Using VASP 6.6.1 with r2SCAN, I looked for the share of Sb replaced by Bi at which the mean nearest-neighbour distance of VFeSb (half-Heusler) came to 2.550 Å, allowing a deviation of 0.003 Å. I was limited to runs at 0, 25, 50, 75 and 100 %, so no intermediate settings were tried.

At 0 %, the first result was 2.491 Å. The result from the first run, made at an end setting, was too low. Because no setting existed past that end, the search could only continue in one direction, and 25 % gave 2.495 Å.

That moved in the right direction but fell short, so I went further, to 50 %, which gave 2.514 Å. From a linear estimate based on the last two runs, the target lay at about 97 %. I used 100 %, the nearest setting available, and got 2.552 Å. That matched the target of 2.550 Å within the tolerance, so I stopped.

Below is the full list of runs, in the same order as they were made.

\begin{tabular}{lr}
\hline
share replaced (\%) & mean nearest-neighbour distance (Å) \\
\hline
0 & 2.491 \\
25 & 2.495 \\
50 & 2.514 \\
100 & 2.552 \\
\hline
\end{tabular}